Searching among crystals of space group F-43m for a wanted maximum atomic spin moment

My aim was to find a crystal among 12 crystals of space group F-43m with a maximum atomic spin moment of 1.6 μB, allowing a deviation of 0.1 μB. Each candidate was calculated separately with AM05 in VASP.

From earlier calculations, I already knew the density of states near the Fermi level of each candidate. These values are listed here:

```
candidate	DOS within 0.2 eV of the Fermi level (states/eV per atom)
GaFe2Co	0.78
MnNiAgGe	0.46
MnCoAgGe	0.82
Fe2CoPb	0.81
MnInNiSn	0.51
MnCoNi2	1.61
CoNi2Ru	1.76
Fe2CoGe	0.51
CoNi2Cu	1.12
Fe2CoSi	0.45
MnAgPtGe	0.36
CoNi2Pd	1.47
```

I chose the next candidate based on earlier results for crystals of space group F-43m, where a higher density of states near the Fermi level usually comes with a smaller maximum atomic spin moment.

The search started with Fe2CoGe, whose maximum atomic spin moment turned out to be 2.6 μB.

Because the result was too high, I looked for a higher density of states near the Fermi level and chose CoNi2Cu at 1.12 states/eV per atom. I got 1.6 μB.

This crystal matches the target of 1.6 μB within the tolerance, which ended my search.